### Which share of Se replaced by S gives GaIn3Se4 (Pm) the wanted effective electron mass

The effective electron mass of GaIn3Se4 (Pm) should come to 0.153 mₑ, within 0.004 mₑ. The question is which share of Se replaced by S achieves this, and PBE+D3(BJ) calculations in the unnamed code settle it. Runs were possible at a fixed set of values, namely 0, 25, 50, 75 and 100 %.

The search begins at 75 %, which gives 0.141 mₑ. The value is too low. One run cannot tell us the direction, so we try 50 % next. The result is 0.118 mₑ. The change went the wrong way. The next run reverses course to 100 %. It returns 0.155 mₑ. The value falls within the tolerance. With three runs, the search is complete.